The aim is to find a crystal among 9 crystals of three elements whose maximum zone-centre phonon frequency without LO shift is 260.93 cm⁻¹, accurate to 7.00 cm⁻¹. Candidates are run one at a time with Stillinger-Weber in LAMMPS.

Earlier calculations provide the bulk modulus for every candidate, shown here.

```
candidate,structure,bulk modulus (GPa)
Hg3SeS2,P31m,62.4
ZnCd7Te8,P3m1,44.2
Zn5Se4S,I-4m2,70.2
Cd4HgSe5,R3m,53.1
Hg5SeS4,R3m,64.8
Hg6TeS5,C2,63.2
CdHg4Te5,R3m,42.4
ZnHg6S7,I-4m2,71.0
Zn7Se3S4,R3m,83.5
```

Earlier results for crystals of three elements show that those with a higher bulk modulus mostly have a higher maximum zone-centre phonon frequency without LO shift, which guides the choice.

Starting with Zn5Se4S, the result is 433.72 cm⁻¹.

Too high, then, so we look for a lower bulk modulus and pick ZnCd7Te8 (44.2 GPa). The result is 258.69 cm⁻¹.

This is the crystal we were looking for, so the search ends here.